Among 9 single layers that contain tellurium, a crystal with an ionisation energy of 5.30 eV, within 0.02 eV, is sought. Each ionisation energy comes from a PBEsol+D3 calculation in GPAW, done one candidate after another. Relaxation of the structures had been done with r2SCAN in advance.

From earlier calculations, the band gap is known for every candidate:

| candidate | band gap (eV) |
|---|---|
| As2Te3 | 0.46 |
| Ga2Te3 | 0.18 |
| BiSbTe3 | 0.72 |
| Bi5SbTe9 | 0.76 |
| Bi2Sb2Te3Se3 | 0.44 |
| BiSbTe2Se | 0.64 |
| Bi2Sb2TeSe5 | 0.61 |
| Bi2Te3 | 0.98 |
| Sb2Te3 | 0.65 |

In earlier results for single layers that contain tellurium, crystals with a larger band gap mostly show a higher ionisation energy, and the candidates are chosen accordingly.

First, As2Te3 is calculated, giving 4.75 eV. Since the result is too low, Bi2Te3 is chosen for its larger band gap (0.98 eV). It gives 5.30 eV. This is within the tolerance of the target, so this crystal is the one sought.